## Finding a crystal with a given minimum direct gap among crystals of two elements

Question: which of 10 crystals of two elements has a minimum direct gap of 1.02 eV, within 0.08 eV? The minimum direct gap is calculated for one candidate at a time with HSE06 in VASP. All structures had been relaxed with PBEsol prior to the calculations.

The mean atomic mass is already known for each candidate:

| candidate | structure | mean atomic mass (u) |
|---|---|---|
| GeS2 | I-42d | 45.6 |
| CdO | wurtzite | 64.2 |
| Si5Ge | P-3m1 | 35.5 |
| SiGe5 | P2/m | 65.2 |
| BaSe | rock salt | 108.2 |
| SnO2 | fluorite | 50.2 |
| Si2Ge | P3m1 | 42.9 |
| PbS | NiAs type | 119.6 |
| Zn3P2 | P4_2/nmc | 51.6 |
| PtO | P4_2/mmc | 105.5 |

Earlier results for crystals of two elements show that a higher mean atomic mass mostly goes with a smaller minimum direct gap. This guides the choice of the next candidate.

1. Starting with SiGe5, the minimum direct gap comes out as 1.14 eV.
2. A higher mean atomic mass should lower the result. Candidate PtO (105.5 u) gives 1.00 eV.

This crystal meets the target within tolerance, found after two runs. End of search.